13 crystals of three elements are candidates. Target formation energy: −2.4666 eV/atom, within 0.1000 eV/atom. Each is calculated in turn with SevenNet-0+D3(BJ) in SevenNet 0.13.0. Candidates and their known mean atomic mass:

| candidate | structure | mean atomic mass (u) |
|---|---|---|
| CdHg4Te5 | I-4m2 | 155 |
| AlGaO3 | R-3 | 29 |
| Zr3TiO8 | P-4m2 | 37 |
| MgMnS2 | P-4m2 | 36 |
| Sc3InO6 | Pc | 35 |
| AgReO4 | I4_1/a | 60 |
| ZrSiO4 | Imm2 | 31 |
| ZrHfO4 | R-3m | 56 |
| GaCuS2 | Ama2 | 49 |
| HfTiS4 | P2/m | 59 |
| SbPO4 | P2_1/m | 36 |
| RbAuBr3 | C2/m | 104 |
| TiNiSn | half-Heusler | 75 |

Among crystals of three elements, a higher mean atomic mass has mostly gone with a higher formation energy in earlier results. The choice follows this.

Start with MgMnS2. Its formation energy is −1.0826 eV/atom. This is too high, so a crystal with a lower mean atomic mass is taken next: AlGaO3, whose mean atomic mass is 29 u. It gives −2.5365 eV/atom. This crystal lies within tolerance of the target, and the search is complete.